AlGaPN (P3m1): adjusting biaxial strain in the (0001) plane to reach a set density

Runs with LDA in CP2K 2026.2 search for the biaxial strain in the (0001) plane that brings the density of AlGaPN (P3m1) to 4.04 g/cm³, within 0.01 g/cm³. The available settings are -2, -1, 0, +1 and +2 %, and nothing in between can be run.

A first calculation at 0 % returns 3.98 g/cm³.

The value so far is too low. Since stretching a crystal usually lowers its density, the next setting is −2 %. It gives 4.11 g/cm³.

The last two results, joined by a straight line, point to about −0.9 %. At −1 %, the closest setting, the value is 4.04 g/cm³.

Here the search ends, since the result is within the tolerance.

Every run mentioned so far is collected in the following table, first to last.

```
strain (%)  density (g/cm³)
0                      3.98
−2                     4.11
−1                     4.04
```